Matching a target net spin moment per atom among films that contain titanium

To find which of 9 films that contain titanium came to a net spin moment per atom of 0.149 μB, within 0.005 μB, candidates were calculated singly in FLEUR with WC. The crystal structures had been relaxed with PBEsol before these calculations. The following table lists the density of states near the Fermi level of every candidate, as obtained in earlier calculations.

\begin{tabular}{lrrr}
\hline
candidate & crystal structure & film & DOS within 0.2 eV of the Fermi level (states/eV per atom) \\
\hline
Ti6InPb(0001) & – & 10 Å, In at the surface & 1.317 \\
TiAu2(001) & I4/mmm & 16.9 Å & 0.918 \\
LuTi2Ge2Sb(100) & – & 7 Å, Lu at the surface & 0.821 \\
ZrTi(111) & – & 10 Å, Ti at the surface & 1.631 \\
TiVSi2(100) & – & 7 Å, V at the surface & 0.886 \\
Ti6AlPb(0001) & – & 10 Å, Al at the surface & 1.343 \\
TiVSi(001) & – & 7 Å, V at the surface & 1.216 \\
Ti6SnPb(0001) & – & 10 Å, Sn at the surface & 1.312 \\
Zr3TiZnPt(100) & – & 11 Å, Ti at the surface & 1.277 \\
\hline
\end{tabular}

The search was guided by a trend seen earlier for films that contain titanium: where the density of states near the Fermi level was higher, the net spin moment per atom was mostly larger as well.

The calculation for Zr3TiZnPt(100), the starting candidate, gave 0.155 μB.

The result was too high, so a crystal with a lower density of states near the Fermi level was taken next: TiVSi(001), whose density of states near the Fermi level is 1.216 states/eV per atom. It gave 0.217 μB.

Contrary to the rule of thumb, TiVSi(001) gave a value further from the target. The density of states near the Fermi level alone did not decide the outcome. To bring the value down, TiAu2(001) was calculated next, its density of states near the Fermi level being 0.918 states/eV per atom and thus lower. The result was 0.150 μB.

The crystal therefore met the requirement, and the search stopped here.